To find the biaxial strain in the (0001) plane at which LiTaO3 (R3c) has a band gap of 4.200 eV, within 0.004 eV, a series of r2SCAN calculations was run in VASP. The crystal structures used here had been relaxed beforehand with PBEsol. Runs can be performed at 0, +0.75, +1.5 and +2.25 %, and at no settings in between.

The search begins at 0 %, with a result of 4.229 eV. The opening run sat at one end of the available settings, and the value it produced was too high. The remaining candidates all lie on one side, so +1.5 % comes next. Its result is 4.171 eV. From the last two runs, a linear estimate puts the target at about +0.75 %. The closest setting available is +0.75 %, and there the result is 4.202 eV. That value is close enough to the target of 4.200 eV, and no further runs are needed.